The question here is which biaxial strain in the (001) plane brings the density of FeNi (P4/mmm) to 8.337 g/cm³, within 0.020 g/cm³. We answer it with PET-OMat-S calculations in UPET 0.3.1. The choice is limited to the settings that can actually be calculated, namely -2, -1, 0, +1 and +2 %.

At 0 %, the first calculation comes out at 8.496 g/cm³. The value so far is too high. Since stretching a crystal usually lowers its density, the next setting to try is +2 %, which gives 8.339 g/cm³. This is close enough to the target of 8.337 g/cm³, and the search stops.